Among 10 crystals of space group P6_3/mcm, we look for one with a maximum zone-centre phonon frequency without LO shift of 119.4 cm⁻¹, to within 10.0 cm⁻¹. Candidates are calculated one after another with PET-MAD-S 1.6 in UPET 0.3.1. Earlier calculations give the mean nearest-neighbour distance of each candidate:

| candidate | mean nearest-neighbour distance (Å) |
|---|---|
| CuAu2Sn3 | 2.71 |
| La5In3 | 3.33 |
| Li2AgF3 | 2.10 |
| Zr5As4 | 2.76 |
| La5Sb3 | 3.26 |
| Y5Si3Ge | 2.94 |
| La5Pb3 | 3.32 |
| Y5Si3B | 2.83 |
| Ti3Nb2Al3 | 2.67 |
| La5Sn3 | 3.29 |

The choice of candidate rests on a trend from earlier results for crystals of space group P6_3/mcm. Those with a larger mean nearest-neighbour distance mostly show a lower maximum zone-centre phonon frequency without LO shift.

The first candidate is Li2AgF3, with a maximum zone-centre phonon frequency without LO shift of 533.5 cm⁻¹.

The result is too high. With a larger mean nearest-neighbour distance of 3.26 Å, La5Sb3 is next and gives 131.3 cm⁻¹.

The linear estimate from the last two results places the target near a mean nearest-neighbour distance of 3.29 Å. The closest candidate left is La5Sn3 (3.29 Å), which yields 130.8 cm⁻¹.

Too high, so we move to a larger mean nearest-neighbour distance. For La5Pb3, with 3.32 Å, the result is 119.0 cm⁻¹.

This crystal is the one sought, and the search ends.